The question is which of 10 crystals that contain zirconium has a shear modulus of 141.68 GPa, within 4.00 GPa. I calculated the shear modulus with PET-OMat-S in UPET 0.3.1, one candidate at a time. Here is the formation energy for each candidate, taken from earlier calculations:

| candidate | structure | formation energy (eV/atom) |
|---|---|---|
| Zr3VN | Cmcm | -0.65 |
| Zr2HfN3 | P6_3/mmc | -1.77 |
| ZrHfN2 | P4/mmm | -1.81 |
| Zr2HfN3 | I4/mmm | -1.82 |
| ZrTa2Co8Ir | Cm | -0.27 |
| ZrAs | rock salt | -1.09 |
| ZrNi2PdSi4 | Pm | -0.46 |
| ZrTaCoSi2 | I-4m2 | -0.48 |
| Zr6HfRuN8 | P2/m | -1.52 |
| Zr5HfN8 | I-4 | -1.48 |

Earlier results for crystals that contain zirconium show that a higher formation energy mostly goes with a lower shear modulus, so that's a useful guide for picking the next candidate.

1. ZrTaCoSi2 comes first, at 54.31 GPa.
2. Too low means going to a lower formation energy. For Zr2HfN3 (P6_3/mmc) (formation energy -1.77 eV/atom) the result is 140.31 GPa.

This one meets the target of 141.68 GPa, so the search ends here after two runs.